**Searching over strain along [11-20] under uniaxial stress for a target band gap in BN (P6_3/mmc)**

The task is to find the strain along [11-20] under uniaxial stress at which BN (P6_3/mmc) has a band gap of 3.02 eV. A result within 0.01 eV counts. We use LDA in SIESTA 5.4.2. Our choice is limited to 0, +1, +2 and +3 %. Any other setting is outside what we can compute.

First try: 0 %. This gives 3.13 eV. The first run sat at the edge of the available settings. Its result was too high, so every remaining candidate lies on one side. We try +1 % and get 3.10 eV. A linear estimate from the last two runs puts the target near +3.7 %. We take the closest setting we have, +3 %. The result is 3.02 eV. That is within the tolerance, so the search ends.

Below, each run appears once, in the order in which it was made.

| strain (%) | band gap (eV) |
|---|---|
| 0 | 3.13 |
| 1 | 3.10 |
| 3 | 3.02 |